## Search over biaxial strain in the (010) plane for a specified volume per atom of W3MoTe8 (Pmm2)

At what biaxial strain in the (010) plane does W3MoTe8 (Pmm2) have a volume per atom of 25.953 Å³, within 0.090 Å³? This is determined by calculation, using rev-vdW-DF2 in VASP. Runs are limited to -1.5, 0, +1.5 and +3 %, and no intermediate settings are available.

The first run, at 0 %, gives 25.443 Å³.

The value so far is too low. Since stretching a crystal usually gives it more volume, the next setting is +1.5 %, on the side this indicates. It gives 26.013 Å³.

That lies within tolerance, and no further runs are needed.